### Which of the crystals that contain indium has the target density?

Which of 9 crystals that contain indium has a density of 4.75 g/cm³, within 0.20 g/cm³? We calculate the density one candidate at a time with r2SCAN in the unnamed plane-wave code.

For every candidate, the mean atomic mass is known in advance. Here they are:

```
candidate   structure  mean atomic mass (u)
ScAlIn2O6       P-6m2                 39.76
AlGaInSb2P     C222_1                 81.00
In2AsP           P3m1                 83.88
LiIn2BiS2       I-4m2                 84.95
Sc3InN4         P-6m2                 38.21
InW         CsCl type                149.33
Al5InN6          P3m1                 27.81
InNiPdSb       Pmn2_1                100.42
La6MgIn            Cm                121.57
```

To pick the next candidate, it helps that in earlier results for crystals that contain indium, those with a higher mean atomic mass mostly had a higher density.

We start with La6MgIn, which gives a density of 5.97 g/cm³.

The result is too high, so the next mean atomic mass should be lower. LiIn2BiS2 has 84.95 u. It gives 5.17 g/cm³.

The value lies above the target, and AlGaInSb2P, whose mean atomic mass of 81.00 u is lower, is tried next. The result is 4.85 g/cm³.

This crystal meets the requirement, which finishes the search after three runs.